Target: a volume per atom of 21.7 Å³, within 0.5 Å³. Candidates: 10 crystals that contain niobium. Method: PBEsol in VASP, one calculation at a time.

The table gives the mean atomic mass, known for all candidates.

| candidate | structure | mean atomic mass (u) |
|---|---|---|
| HfNbVN3 | Imm2 | 61 |
| NbNi3 | P6_3/mmc | 67 |
| ScTaNb2Mn2 | Imm2 | 87 |
| TiNb7N8 | Cmmm | 51 |
| TaNb3C4 | Pm-3m | 63 |
| Ba2NbSnSe6 | P4/mmm | 96 |
| HfTiNbN3 | Imm2 | 60 |
| LuScTaNbO8 | P2 | 52 |
| Nb2NiIrSi2 | R-3m | 82 |
| Ti2NbVSe8 | Pmmm | 73 |

The choice rests on earlier results for crystals that contain niobium. In these, the mean atomic mass and the volume per atom mostly rise together.

1. Start with LuScTaNbO8. Result: 11.9 Å³.
2. The value falls short. The choice moves to a higher mean atomic mass: Ti2NbVSe8, at 73 u. It gives 21.7 Å³.

This crystal matches the target 21.7 Å³. The search stops after two runs.